# Locating a target formation energy among crystals of space group Pm

The search concerns 11 crystals of space group Pm, of which one with a formation energy of -2.527 eV/atom (within 0.090 eV/atom) is wanted. Each formation energy is calculated separately with PBEsol in VASP.

Known values of the mean atomic mass are given for all candidates in the following table.

| candidate | mean atomic mass (u) |
|---|---|
| Ag6AsPS8 | 63.1 |
| Mg6TeSe3S2 | 47.9 |
| ZrSi2SnO8 | 32.8 |
| Ti3PdSi2Ge2 | 56.4 |
| Ta3CrCN3 | 81.1 |
| Sc3GaIn2N6 | 43.2 |
| Ni6Ir2Si7Ge | 62.9 |
| Mg8TeSeS6 | 37.1 |
| Co3NiSi2Ge2 | 54.6 |
| Al3Ga4InP8 | 45.2 |
| HfV3O8 | 38.3 |

For crystals of space group Pm, a higher mean atomic mass has mostly been found together with a higher formation energy. The next candidate is chosen on this basis.

1. For Ta3CrCN3, taken first, the formation energy is found to be -0.960 eV/atom.
2. Too high a value is obtained, so the search moves to a lower mean atomic mass. For Co3NiSi2Ge2, with 54.6 u, the result is -0.471 eV/atom.
3. With Co3NiSi2Ge2, the search moves away from the target despite the rule of thumb, indicating that the mean atomic mass is not all that counts. Further candidates are considered. As the value is too high, ZrSi2SnO8 is calculated next, its mean atomic mass being lower at 32.8 u. The result is -2.572 eV/atom.

With this result, the search is concluded. This crystal meets the target.